Which of 10 crystals that contain tellurium has a density of 5.643 g/cm³, within 0.100 g/cm³? Calculations in GPAW with WC answer this, one candidate after another. Before the search, the mean atomic mass is known for all candidates. Here are the values.

```
candidate    structure  mean atomic mass (u)
PtGeTeS            R3m                 106.8
HgTe       zinc blende                 164.1
ZnTe          wurtzite                  96.5
HgZnTe2           P3m1                 130.3
BaTeO3          P2_1/m                  62.6
ZnBeTe2          P-4m2                  82.4
Zn2TeSe          P-6m2                  84.3
K3NaTe2O6          P-3                  41.0
PbTe              Cmcm                 167.4
Sn3Te2Se         P-3m1                 115.1
```

Among crystals that contain tellurium, a higher mean atomic mass mostly goes with a higher density. Earlier results show this. We use it to choose the next candidate. First, PbTe is calculated. Its density is 8.234 g/cm³. The result is too high. The search moves to a lower mean atomic mass. The next candidate is PtGeTeS, at 106.8 u. It yields 9.011 g/cm³. The result for PtGeTeS moved away from the target. This goes against the rule of thumb. So the mean atomic mass is not all that counts. The search goes on. Since the result is too high, the next candidate has a lower mean atomic mass. It is BaTeO3, whose mean atomic mass is 62.6 u. The calculation gives 5.697 g/cm³. The result lies within the tolerance. So this is the crystal sought.